## Selecting from crystals of space group P3m1 that contain selenium by band gap

Target: a band gap of 0.9 eV, within 0.1 eV, among 9 crystals of space group P3m1 that contain selenium. Candidates are run one by one with HSEsol in VASP. The structures used here were relaxed with PBEsol in advance.

Each candidate's mean atomic mass is known beforehand, as listed below.

| candidate | mean atomic mass (u) |
|---|---|
| Hg2TeSe | 151.94 |
| Cd3TeSe2 | 103.80 |
| CdHgTeSe | 129.89 |
| Hg3Te2Se | 155.99 |
| ZnHgTeSe | 118.14 |
| MgHgSe2 | 95.71 |
| CdPbTeSe | 131.55 |
| Zn3BeSeS3 | 47.54 |
| MgCdSeS | 61.94 |

Earlier results for crystals of space group P3m1 that contain selenium show that those with a higher mean atomic mass mostly have a smaller band gap. This guides the choice here.

The search starts with Hg2TeSe, which gives 0.0 eV. The result falls short, so the search moves to a lower mean atomic mass: ZnHgTeSe (118.14 u) yields 0.5 eV. On a straight line through the last two points, the target lies near a mean atomic mass of 91.10 u. MgHgSe2 (95.71 u) is nearest and yields 1.1 eV. A linear estimate gives a mean atomic mass of about 103.19 u. The closest remaining candidate is Cd3TeSe2, at 103.80 u, with 0.9 eV. Cd3TeSe2 hits the target of 0.9 eV with 0.9 eV, after four runs.